For Y3AlO6 (R3), I want the pressure that puts the effective electron mass at 0.693 mₑ, within 0.007 mₑ. The runs use r2SCAN in VASP. I could only run the calculations at 0, 3, 6, 9 and 12 GPa.

My first run is at 0 GPa and yields 0.620 mₑ. The first run uses the setting at one end of the range and gives a value that is too low. Only settings on one side remain, so 6 GPa comes next. It gives 0.690 mₑ. With this, the search is done. The result is within the tolerance, and it took two runs.